**Which of the crystals of space group R-3m has the band gap we are after?**

Which of 9 crystals of space group R-3m has a band gap of 2.00 eV, within 0.10 eV? We calculate the band gap with PBE in Elk 10.4.9, one candidate at a time. Before these calculations, all structures were relaxed with PBE+D3(BJ). Before starting, here is the mean atomic mass of every candidate:

```
candidate  mean atomic mass (u)
Bi2Se3                      131
Sb2S3                        68
Bi2Te3                      160
CdBr2                        91
Sb2Te3                      125
CdCl2                        61
Bi2S3                       103
Sb2Te2Se                    116
In2S3                        65
```

Earlier results tell us something useful here: among crystals of space group R-3m, the band gap is mostly smaller when the mean atomic mass is higher. The choice of candidates follows this trend. Starting with CdBr2, we get a band gap of 2.76 eV. We need a lower result, which points to a higher mean atomic mass. Sb2Te2Se, with 116 u, gives 0.00 eV. Drawing a straight line through the last two points, we expect the target at a mean atomic mass of about 98 u. We pick Bi2S3, whose mean atomic mass of 103 u is nearest, and get 0.56 eV. This is where the search stops without a match. Going by the results so far and the rule we used to pick candidates, the crystal we want should have a mean atomic mass between 91 u and 103 u. None of the untried candidates falls in that window. The closest we got was CdBr2, with 2.76 eV.